## Finding the biaxial strain in the (110) plane for a target density in Sr2TiNbO6 (P4/mmm)

At which biaxial strain in the (110) plane does the density of Sr2TiNbO6 (P4/mmm) come to 5.667 g/cm³, within 0.008 g/cm³? This is answered with calculations in VASP, using PBEsol. The only settings that can be computed are -2.4, -1.6, -0.8 and 0 %.

A first calculation at 0 % yields 5.502 g/cm³. The last value was too low. It is known that stretching a crystal usually lowers its density. We therefore try -1.6 %. With this setting the result is 5.613 g/cm³. A straight line through the last two runs reaches the target at about -2.38 %. The nearest available setting is -2.4 %. It gives 5.671 g/cm³. That meets the target of 5.667 g/cm³. No further runs are needed.

The following table collects every run described so far. The rows follow the order of the calculations.

| strain (%) | density (g/cm³) |
|---|---|
| 0 | 5.502 |
| -1.6 | 5.613 |
| -2.4 | 5.671 |